At which biaxial strain in the (001) plane does the band gap of AlInAsP (Pmm2) come to 0.904 eV, within 0.005 eV? I tried to answer this with revPBE calculations in GPAW. The geometries were relaxed beforehand, using PBE. The settings available to me were limited to -1.2, 0, +1.2 and +2.4 %.

The first calculation, at 0 %, comes out at 0.970 eV. Since the value is too high and one run cannot show the direction, I added a run at +2.4 %. It gives 0.902 eV. That result lies within the tolerance, so two runs were all it took.